Among 10 crystals that contain gallium, a crystal with a band gap of 2.26 eV, within 0.04 eV, was sought by calculating the band gap of one candidate after another with HSEsol in VASP. The crystal structures used in these calculations had previously been relaxed with PBE+D3(BJ).

The mean atomic mass of each candidate is already known and is listed in the following table.

| candidate | structure | mean atomic mass (u) |
|---|---|---|
| Al2GaInTeSe3 | Cm | 75.4 |
| GaSe | P6_3/mmc | 74.3 |
| GaInS2 | P-6m2 | 62.2 |
| GaIn3Se4 | Pm | 91.3 |
| AlGa3Te2SeS | P3m1 | 75.3 |
| AlGa2InTe4 | P3m1 | 99.0 |
| GaCuCl4 | C2/m | 45.8 |
| GaCuBr4 | C2/m | 75.5 |
| GaInS2 | P-3m1 | 62.2 |
| Ga2SeS | P-3m1 | 62.6 |

For crystals that contain gallium, earlier calculations indicate that the band gap is mostly smaller where the mean atomic mass is higher. The search made use of this.

For Ga2SeS, the first crystal calculated, the band gap is 1.94 eV.

The result lies below the target, and the search moves to a lower mean atomic mass. For GaCuCl4 (45.8 u) the calculation yields 2.28 eV.

This crystal is therefore the one that was sought, and the search ended there.